Among 12 indium vacancies, we look for one whose defect formation energy is 1.733 eV, to within 0.200 eV. Each candidate is calculated in turn with PET-OMat-S, using UPET. The following table gives, for each candidate, the outward shift of the neighbours obtained in earlier calculations.

| candidate | crystal structure | defect | mean outward shift of neighbours (Å) |
|---|---|---|---|
| GaInSb2 | P3m1 | In vacancy, cell of 35 atoms | -0.4 |
| Sc3In2N5 | R-3m | In vacancy, cell of 29 atoms | 0.1 |
| InBiO3 | R32 | In vacancy, cell of 29 atoms | 0.3 |
| ZnAlInO4 | Imma | In vacancy, cell of 27 atoms | 0.1 |
| Ga2In5P7 | Imm2 | In vacancy (site 3 of 3), cell of 27 atoms | -0.5 |
| Zr2InC | P6_3/mmc | In vacancy, cell of 31 atoms | 0.0 |
| LiInSnO4 | Pmc2_1 | In vacancy, cell of 27 atoms | 0.2 |
| GaInN2 | P3m1 | In vacancy (site 2 of 2), cell of 31 atoms | 0.2 |
| GaIn2N3 | P3m1 | In vacancy (site 1 of 4), cell of 35 atoms | 0.2 |
| AlGa3In4N8 | Cm | In vacancy (site 1 of 4), cell of 31 atoms | 0.1 |
| In2CuAgS4 | I-4 | In vacancy (site 1 of 2), cell of 31 atoms | -0.1 |
| Sc3InN4 | Fmmm | In vacancy, cell of 31 atoms | 0.1 |

The choice is guided by what earlier results show for indium vacancies: a larger outward shift of the neighbours usually comes with a higher defect formation energy.

1. The search starts with the In vacancy in Sc3InN4. Its defect formation energy is 4.280 eV.
2. Since the value is too high, the next candidate is the In vacancy in In2CuAgS4, with a smaller outward shift of the neighbours of -0.1 Å. Its result is 3.282 eV.
3. A straight line through the last two points meets the target at an outward shift of the neighbours of about -0.4 Å. The nearest candidate left, the In vacancy in GaInSb2 with -0.4 Å, gives 1.836 eV.

This crystal satisfies the search, which ends here after three runs.